Among 12 crystals that contain oxygen, we look for one with a band gap of 3.34 eV ± 0.10 eV. Candidates are calculated one by one with PBEsol+D3 in GPAW. Structure relaxation had been done beforehand with r2SCAN. The mean atomic mass of each candidate is known in advance and given below.

```
candidate   structure  mean atomic mass (u)
Sr2MgSn2O7    P-42_1m                 45.75
MgZn2CdO4        Amm2                 41.43
SnO2           P3_221                 50.24
CdO          wurtzite                 64.20
Mg3ZnGe2O8       R-3m                 29.40
NaSrCO3F        P-6m2                 27.09
Al3InO6            Cm                 29.18
Zn5CdO6          P3m1                 44.61
Mg3CdO4         P-4m2                 31.17
SrTe2O6          Cmcm                 48.76
Zn2PHO5           P-1                 26.97
KAlGeO4          P31c                 28.96
```

In earlier results on crystals that contain oxygen, the band gap was mostly smaller for those with a higher mean atomic mass. This trend guides the choice.

SrTe2O6 is calculated first and gives 2.00 eV.

This is too low, so the next candidate has a lower mean atomic mass: MgZn2CdO4, at 41.43 u. It gives 0.67 eV.

The rule of thumb fails for MgZn2CdO4, whose result is further from the target. Since the mean atomic mass does not tell the whole story, the search continues. Since the value falls short of the target, we pick Zn2PHO5, with a lower mean atomic mass of 26.97 u. Its result is 3.36 eV.

This is the crystal the search was looking for. It took three runs.